So we have 10 crystals that contain germanium to pick from. Target band gap: 1.39 eV, tolerance 0.03 eV. Calculations are GLLB-SC in GPAW, one crystal at a time. Structures first, then these numbers. The structures were relaxed with rev-vdW-DF2.

First, the mean atomic mass. We already have it for all of them:

```
candidate,mean atomic mass (u)
Ge2NF (Pmn2_1),44.6
Ge8Te3SeS4 (Cm),73.2
GeSnO2 (P4mm),55.8
GeBi4Te7 (P-3m1),150.1
Ge2TeS (R3m),76.2
GeSnBi4Te8 (C2/m),146.3
GeBi2Sb2Se7 (P-3m1),107.2
Ge4Se3S (Cc),69.9
Ge2TeSe (Pmc2_1),88.0
GeF2 (Pnma),36.9
```

Earlier results on crystals that contain germanium tell us something. Mean atomic masses and band gaps mostly move in opposite directions there. A higher mean atomic mass points to a smaller band gap. That guides the search. First candidate: Ge2TeS. Result: 0.98 eV. That's below the target. We go for a lower mean atomic mass: Ge4Se3S, with 69.9 u. Result: 1.37 eV. That is close enough to 1.39 eV. We are done after two runs.